Finding the strain along [110] under uniaxial stress that gives C (diamond) a chosen mean nearest-neighbour distance

The question is this. At which strain along [110] under uniaxial stress does the mean nearest-neighbour distance of C (diamond) reach 1.525 Å, within 0.001 Å? We answer it with calculations using PBEsol in VASP. The choice is restricted. Runs are possible at -2.4, -1.6, -0.8 and 0 %, and not at values in between.

The search begins at 0 %, and this run gives 1.540 Å.

Here the result is too high. Since stretching a crystal usually moves its atoms apart, we can tell where to look rather than guess. The next run uses -1.6 %, and it yields 1.526 Å.

That is close enough to 1.525 Å, and we can stop here.